Which of 13 single layers that contain sulfur has an electron affinity of 5.789 eV, within 0.100 eV? We calculate the electron affinity for one candidate at a time with optB88-vdW in CP2K.

For each candidate the band gap is already known from previous calculations, as shown below.

```
candidate   band gap (eV)
Pb8Se5S3              1.5
GeSnS4                0.9
ZrS2                  1.2
CdSnAs2S6             1.1
Pb2SeS                1.6
ZrHf4TiS12            0.9
SrBiS2F               0.9
InS                   1.6
Zr2PtSnS8             0.9
HfS2                  1.4
PtS2                  1.8
W3Se4S2               1.6
PbS                   1.8
```

The search is guided by earlier results for single layers that contain sulfur: where the band gap is larger, the electron affinity is mostly smaller.

We start with InS and obtain an electron affinity of 5.037 eV. The value is too low. HfS2, with a smaller band gap of 1.4 eV, comes next and gives 5.351 eV. The last two results, joined by a straight line, point to a band gap near 1.1 eV. Running CdSnAs2S6, whose band gap of 1.1 eV is the nearest among those left, gives 5.020 eV. Against expectation, CdSnAs2S6 moved the result away from the target. The band gap alone does not decide, and the search continues. Since the value is below the target, the next choice is GeSnS4, whose band gap is smaller at 0.9 eV. The result is 5.804 eV. With this result the target of 5.789 eV is met, and the search among the crystals is complete.